Finding the thickness of a film with (001) faces that gives MgC2 (I4/mmm) the wanted minimum direct gap

The aim was to find the thickness of a film with (001) faces at which MgC2 (I4/mmm) has a minimum direct gap of 2.11 eV, to within 0.02 eV, using LDA calculations in GPAW 26.7.0. All structures were relaxed with r2SCAN before these calculations. Calculations are available only at 8.4, 11.2, 14.1 and 16.9 Å, so the answer is limited to these settings.

A first calculation at 8.4 Å yields 2.57 eV.

With the first run at an extreme setting giving too high a value, there was only one way to go, and 11.2 Å was run next, giving 2.38 eV.

Since the value moved toward the target without reaching it, we went on to 14.1 Å, which yields 2.21 eV.

That step went the right way but not far enough, so we moved further to 16.9 Å, which gives 2.12 eV.

The target, 2.11 eV, is thus reached within the tolerance after four runs, and the search ends.